The mean nearest-neighbour distance as a selection criterion for crystals of space group R-3m

Which of 14 crystals of space group R-3m has a mean nearest-neighbour distance of 2.35 Å, within 0.04 Å? The mean nearest-neighbour distance is calculated for one candidate at a time with r2SCAN+D3(BJ) in VASP.

The table gives the known mean atomic mass of all candidates.

| candidate | mean atomic mass (u) |
|---|---|
| ScHO2 | 19.49 |
| Bi2Se3 | 130.97 |
| GaSe | 74.35 |
| Sc2Te2S | 75.43 |
| Bi2S3 | 102.83 |
| Tl2O | 141.59 |
| GaS | 50.89 |
| AlSb | 74.37 |
| Bi2Te3 | 160.15 |
| As3P | 63.93 |
| HgBr2 | 120.13 |
| AlAgO2 | 41.71 |
| TaSeS | 97.33 |
| Sb2Te2Se | 115.54 |

Earlier results for crystals of space group R-3m show that those with a higher mean atomic mass mostly have a larger mean nearest-neighbour distance. This guides the choice of the next candidate.

Candidate 1 is Sc2Te2S, giving 2.78 Å. The value is too high. We move to a lower mean atomic mass and take AlAgO2 (41.71 u), which gives 1.96 Å. Assuming a linear relation through the last two results, the target corresponds to a mean atomic mass of about 57.75 u. The remaining candidate closest to this is As3P, with a mean atomic mass of 63.93 u, and it yields 2.38 Å. This crystal is the one that was looked for, so the search ends here.